We are given 8 crystals of space group C2/m. We look for one whose density equals 4.669 g/cm³ to within 0.100 g/cm³. Each candidate is calculated separately with vdW-DF2 in SIESTA. The mean atomic mass of each candidate is already known. It is listed below.

```
candidate  mean atomic mass (u)
Al2O3                      20.4
TiSi3O8                    21.7
Hf2In2O7                   63.5
Zn2P2O7                    27.7
In2Si2O7                   36.2
Zn2As2O7                   35.7
Hf3TiO8                    59.3
ZnSiO3                     28.3
```

For crystals of space group C2/m, earlier results link the mean atomic mass to the density. A higher mean atomic mass mostly comes with a higher density. The search follows this trend. The search begins with Hf2In2O7, which gives 6.431 g/cm³. Too high. Next comes Zn2As2O7, with a lower mean atomic mass of 35.7 u. It yields 4.519 g/cm³. From the last two points, a straight line predicts a mean atomic mass of roughly 37.9 u. The nearest remaining crystal is In2Si2O7, with 36.2 u. It yields 4.613 g/cm³. The value matches the target within the tolerance. This crystal is the one sought, found after three runs.